# Working out the thickness of a film with (10-10) faces needed for a given surface energy in AlInCu2O4 (P-3m1)

What we set out to find was the thickness of a film with (10-10) faces that brought the surface energy of AlInCu2O4 (P-3m1) to 0.77 J/m² within 0.01 J/m², using MACE-MPA-0+D3(BJ) calculations in MACE. Only the settings 5.3, 8, 10.6 and 13.3 Å are admissible for the calculations.

Our first try was at 13.3 Å, which came out at 0.70 J/m². That first run, at the outermost setting, gave a value that was too low. Nothing lay past it, so we went the other way to 8 Å, and the result was 0.85 J/m².

With the target caught between the runs at 8 Å and 13.3 Å, the next step was 10.6 Å, between them. The result was 0.77 J/m². This result was close enough to the target of 0.77 J/m², and the search ended after three runs.

The runs we described are gathered here in the order in which we carried them out.

```
thickness (Å),surface energy (J/m²)
13.3,0.70
8,0.85
10.6,0.77
```